Target: a minimum direct gap of 1.3 eV, within 0.1 eV, among 13 crystals of space group Pm. Candidates are computed one by one using PBE in SIESTA 5.4.2.

Earlier calculations give the formation energy of each candidate:

| candidate | formation energy (eV/atom) |
|---|---|
| ZnCd3Se3S | -0.64 |
| Sn2CN4 | 0.67 |
| CaZn2CdO4 | -1.71 |
| Sr2SeSO6 | -1.98 |
| Zn3HgSeS3 | -0.72 |
| LuYSc2O6 | -3.68 |
| Mg3Zn2CdTe6 | -0.60 |
| Ge5SnN8 | 0.05 |
| MgCd3SeS3 | -0.85 |
| Ge2SeSO6 | -0.83 |
| MgHg3SeS3 | -0.59 |
| BaSrTi2O6 | -3.35 |
| MgZn3SeS3 | -0.93 |

Earlier results show that, for crystals of space group Pm, the minimum direct gap is mostly smaller when the formation energy is higher. This guides which candidate comes next. The search begins with Ge5SnN8, at 1.1 eV. Since the value is too low, we pick MgHg3SeS3 with its lower formation energy (-0.59 eV/atom) and obtain 0.2 eV. MgHg3SeS3 took the value further from the target despite its formation energy, so the rule of thumb has limits here. We continue. Since the value is too low, we pick Sr2SeSO6 with its lower formation energy (-1.98 eV/atom) and obtain 3.5 eV. The last two results, joined by a straight line, suggest a formation energy of roughly -1.05 eV/atom. The remaining candidate nearest to it, MgZn3SeS3 at -0.93 eV/atom, yields 2.0 eV. A straight line through the last two results puts the target at a formation energy of about -0.44 eV/atom. Closest among those left is Mg3Zn2CdTe6 (-0.60 eV/atom), which gives 1.4 eV. That is within tolerance. This crystal is the one looked for, and the search ends.